# Finding the biaxial strain in the (0001) plane that gives BN (P6_3/mmc) a chosen minimum direct gap

The task is to find the biaxial strain in the (0001) plane at which BN (P6_3/mmc) has a minimum direct gap of 4.27 eV, within 0.03 eV, using r2SCAN in VASP 6.6.1. The structures were relaxed beforehand with rev-vdW-DF2. Calculations are available only at -3, -1.5, 0, +1.5 and +3 %.

A first run at 0 % yields 4.15 eV. The result lies below the target, and one run cannot tell which way to move. Trying -1.5 % gives 4.29 eV.

The search therefore ends, since the result is within the tolerance. By interpolation, the value 4.27 eV itself lies at about -1.29 %.